## Worked exercise: screening crystals that contain lead for a given maximum zone-centre phonon frequency without LO shift

The target was a maximum zone-centre phonon frequency without LO shift of 194.40 cm⁻¹, with a tolerance of 30.00 cm⁻¹, and the candidates were 12 crystals that contain lead. Each run used PBEsol in the unnamed plane-wave code and covered a single candidate. The bulk modulus of each candidate was already known from earlier calculations and is listed below.

```
candidate    structure  bulk modulus (GPa)
Ba2TiPbO6         Amm2               111.4
SiGe2PbO8         Cmm2               212.4
GePb4C3          P-4m2                69.9
Si5PbN8           R-3m               251.5
HfTiPb2O6        Fm-3m               183.6
MoPb2           P6_222               105.3
LaScPb          I4/mmm                57.5
ZrTiPb2O6         P4mm               113.5
SnPb3Te2Se2        R3m                49.4
MgPb2SeS2        P-3m1                62.3
Co2Sn3Pb          Fmm2               108.5
Pb4Bi2O         I4/mmm                51.8
```

Among crystals that contain lead, earlier results showed that the maximum zone-centre phonon frequency without LO shift was mostly higher where the bulk modulus was higher. The search followed this trend.

The first candidate was MoPb2, whose maximum zone-centre phonon frequency without LO shift came out as 155.90 cm⁻¹. The last value fell short of the target, so ZrTiPb2O6, with its higher bulk modulus of 113.5 GPa, was calculated next, giving 786.28 cm⁻¹. The last value exceeded the target, so Co2Sn3Pb, with its lower bulk modulus of 108.5 GPa, was calculated next, giving 212.27 cm⁻¹. With the value inside the tolerance around the target of 194.40 cm⁻¹, this crystal was the answer, found after three runs.